Search over the biaxial strain in the (001) plane for a specified density in SiGeSn2 (P-4m2)

Target: a density of 4.916 g/cm³ for SiGeSn2 (P-4m2), within 0.006 g/cm³. The setting varied is biaxial strain in the (001) plane, and each run is carried out with PBE+D3(BJ) in CP2K 2026.2. The permitted settings are fixed at -1, -0.5, 0, +0.5 and +1 %, and no other values can be requested.

A first calculation at 0 % returns 4.973 g/cm³. At this point the result is too high. It is known that stretching a crystal usually lowers its density, so the search moves to +1 %, obtaining 4.919 g/cm³. With this value inside the tolerance, the workflow finishes.